# Setting the minimum direct gap of Y2ScInN4 (Pmmm) by varying the shear strain between [100] and [010]

We ask at which shear strain between [100] and [010] the minimum direct gap of Y2ScInN4 (Pmmm) reaches 0.53 eV, within 0.02 eV. We answer this with TPSS calculations in VASP. Calculations are available only at 0, +2.25, +4.5 and +6.75 %.

Our first run uses 0 % and returns 0.69 eV. The opening run, at an extreme setting, returns too high a value. This leaves settings on one side only. With +2.25 %, the result is 0.65 eV. The last step approached the target without reaching it. We push on to +4.5 % and obtain 0.58 eV. A straight line through the last two runs reaches the target near +6.1 %. The nearest available setting is +6.75 %. It gives 0.50 eV. No available setting meets the target. The neighbouring settings +4.5 % and +6.75 % bracket 0.53 eV, but both miss the tolerance. +6.75 % comes closest and gives 0.50 eV. A straight line between the two results crosses the target near +5.9 %.